**Search over share of Te replaced by Se for a target mean nearest-neighbour distance of WTe2 (P6_3/mmc)**

It is to be determined at which share of Te replaced by Se the mean nearest-neighbour distance of WTe2 (P6_3/mmc) is 2.58 Å, with a tolerance of 0.01 Å. rev-vdW-DF2 calculations in Quantum ESPRESSO 7.5 are used for this. Runs are possible at 0, 25, 50, 75 and 100 % and at no other settings.

A first run was made at 100 %, giving 2.54 Å. The first run was made at an end of the available range, and the value obtained was too low. Only settings on one side therefore remain, and 50 % is used next. A value of 2.62 Å is obtained.

The linear estimate based on the last two runs is about 75 %. Since 75 % is the nearest available setting, it was chosen, giving 2.58 Å. The result lies within the tolerance of the target, and no further runs are made. In total, three runs were required.